To find the biaxial strain in the (0001) plane at which FeRuBi2O6 (R3) has an in-plane stress of −4.92 GPa (within 0.40 GPa), I did a series of MACE-MPA-0 runs with MACE. I should mention that I'm limited to -2.4, -1.2, +1.2 and +2.4 %, and runs at any other setting aren't possible.

To begin with I did a run at +1.2 % and got 0.71 GPa.

So far the value had come out too high. As more stretching needs more tensile stress, the sensible next step was −2.4 %, and that run gave −5.02 GPa.

That falls within the tolerance, so no further runs were needed.